# The mean nearest-neighbour distance of CuPt (R-3m) as a function of strain along [0001] under uniaxial stress

At what strain along [0001] under uniaxial stress would the mean nearest-neighbour distance of CuPt (R-3m) reach 2.649 Å, within 0.002 Å? Calculations with PET-OMat-S in UPET 0.3.1 were used to find out. Only a fixed set of settings was available for the simulations: -1, 0, +1 and +2 %.

The first run, at 0 %, gave 2.666 Å. With the current value too high, the search drew on a basic fact: stretching a crystal usually moves its atoms apart. Following it, the next run was made at -1 % and gave 2.650 Å. At -1 %, with 2.650 Å, the target of 2.649 Å was met. The search took two runs.